### Setting the transverse strain of ScCuTe2 (P3m1) through the choice of strain along [11-20] under uniaxial stress

At which strain along [11-20] under uniaxial stress does the transverse strain of ScCuTe2 (P3m1) reach -0.318 %, within 0.070 %? PET-OMat-S+D3(BJ) calculations in UPET answer this. Calculations are limited to the settings -2, -1, +1 and +2 %.

We start at -1 % and obtain 0.327 %. So far the result is too high, and a crystal that is stretched in one direction usually shrinks across it. The search therefore moves to +1 % and obtains -0.363 %. That meets the target -0.318 % within the tolerance. Search complete after two runs. By interpolation, the setting for exactly -0.318 % is about +0.87 %.